This memo tracks a search over 11 crystals of 5 elements. Target effective electron mass: 0.90 mₑ, within 0.05 mₑ. Runs use rVV10 in the unnamed plane-wave code, one crystal at a time. The table lists the band gap for each candidate, from earlier calculations.

```
candidate      structure  band gap (eV)
Ag2C2SN2O             Pm          1.876
HgH4C3I2N            P-1          1.900
H2C10SO2F4           P-1          2.626
ZnH10C10Br4N2     P2_1/c          1.655
SnH20Se2C8Cl4     P2_1/c          2.242
Hg3BiSbS2Cl8          Cm          2.656
H3C4S2NO             P-1          1.032
Ge2Pb2TeSe2S          Pm          0.432
Cu2C2SN2O             Pm          1.862
TeH2C10O2F4          P-1          2.268
Ge6Sn2TeSe6S          Cm          0.706
```

Earlier results for crystals of 5 elements show that a larger band gap mostly goes with a larger effective electron mass. This guides the choice. H2C10SO2F4 is calculated first and gives 1.03 mₑ. The result is above target. We move to a smaller band gap and pick TeH2C10O2F4 (2.268 eV). Result: 1.10 mₑ. The run on TeH2C10O2F4 did not follow the band gap trend. The result moved away from the target. The search goes on. Since the value is too high, the next candidate is SnH20Se2C8Cl4, whose band gap is smaller (2.242 eV). Result: 1.53 mₑ. The result for SnH20Se2C8Cl4 moved away from the target, against the rule of thumb. The band gap does not decide alone. The search continues. Since the result is too high, Cu2C2SN2O is chosen next for its smaller band gap (1.862 eV). Its calculation yields 0.92 mₑ. This is the crystal that was looked for. The search ends after four runs.